Searching films with (11-20) faces for a given maximum atomic spin moment

Target: a maximum atomic spin moment of 3.7 μB, within 0.1 μB. Candidates: 9 films with (11-20) faces. Each is calculated in turn with LDA, using CP2K. All calculations use structures relaxed earlier with PBEsol. The density of states near the Fermi level of each candidate is known from earlier calculations and listed below.

```
candidate	crystal structure	film	DOS within 0.2 eV of the Fermi level (states/eV per atom)
MnCoGe(11-20)	P6_3/mmc	4.0 Å	0.9
MnSiSb2(11-20)	P3m1	8.1 Å	0.6
CrB2(11-20)	P6/mmm	7.4 Å	0.6
CrSb(11-20)	NiAs type	7.9 Å	0.6
ZnCrTe2(11-20)	R-3m	3.9 Å	0.4
ZrCrCN(11-20)	P3m1	9.1 Å	0.7
CrMo3C2N2(11-20)	P-3m1	4.2 Å	0.7
Ti3V10Mo2C10(11-20)	–	7 Å, Mo at the surface	0.8
Fe3Ge2(11-20)	P-6m2	3.9 Å	1.1
```

Earlier results for films with (11-20) faces show that those with a higher density of states near the Fermi level mostly have a smaller maximum atomic spin moment. This guides the choice.

Starting with CrMo3C2N2(11-20), the calculation gives 0.6 μB. Since the value is too low, the next candidate has a lower density of states near the Fermi level: ZnCrTe2(11-20), with 0.4 states/eV per atom. Result: 4.1 μB. The value exceeds the target, so the choice moves to a higher density of states near the Fermi level. MnSiSb2(11-20) (0.6 states/eV per atom) gives 3.6 μB. That is the crystal we were looking for, found after three runs.